### Searching among crystals of space group R3m for a prescribed minimum direct gap

The question is which of 8 crystals of space group R3m has a minimum direct gap of 6.85 eV, to within 0.20 eV. The minimum direct gap is calculated for one candidate at a time with VASP at the G0W0@PBE level. The calculations start from structures that had been relaxed with PBE. For each candidate, the mean atomic mass is available beforehand, as shown below.

| candidate | mean atomic mass (u) |
|---|---|
| TiSiC2 | 25.0 |
| Si3Sn | 50.7 |
| Ti2AlNi2P | 45.2 |
| Ti2AlPt2P | 90.6 |
| Al3InP4 | 40.0 |
| BaCO3 | 39.5 |
| Al2O3 | 20.4 |
| Ti2AlPd2P | 61.1 |

Which candidate to try is decided with reference to crystals of space group R3m, for which earlier work shows that a higher mean atomic mass is mostly accompanied by a smaller minimum direct gap.

1. For Ti2AlPt2P, the first crystal calculated, the minimum direct gap is 0.91 eV.
2. To raise the result, a candidate with a lower mean atomic mass is needed, and BaCO3 (39.5 u) is calculated next, giving 6.72 eV.

The result agrees with the target of 6.85 eV to within the tolerance, so this crystal is the one required.